## Screening crystals of space group P4/mmm that contain sulfur for a specified bulk modulus

Among 11 crystals of space group P4/mmm that contain sulfur, one with a bulk modulus of 50.5 GPa, within 1.0 GPa, was to be found. Candidates were calculated one at a time with SevenNet-l3i5 in SevenNet 0.13.0.

Listed below is the formation energy of each candidate, taken from earlier calculations.

| candidate | formation energy (eV/atom) |
|---|---|
| CdPbSeS | −0.46 |
| Cd4Te2SeS | −0.35 |
| Mg4Te2SeS | −0.98 |
| Hg4Te2SeS | 0.01 |
| GePbSeS | −0.29 |
| CaHfSO2 | −2.66 |
| MgPbSeS | −0.77 |
| Zn4Te2SeS | −0.27 |
| Cd2TeS | −0.33 |
| RbLaZr2S6 | −1.57 |
| Sn2TeS | −0.28 |

The candidates were chosen with the help of earlier results for crystals of space group P4/mmm that contain sulfur, in which a higher formation energy mostly goes together with a lower bulk modulus.

The first calculation was done for Zn4Te2SeS and gave a bulk modulus of 57.4 GPa. To bring the result down, Hg4Te2SeS was taken next, as its formation energy of 0.01 eV/atom is higher. It gave 49.6 GPa. This crystal is therefore the one that was looked for, and the search was ended there.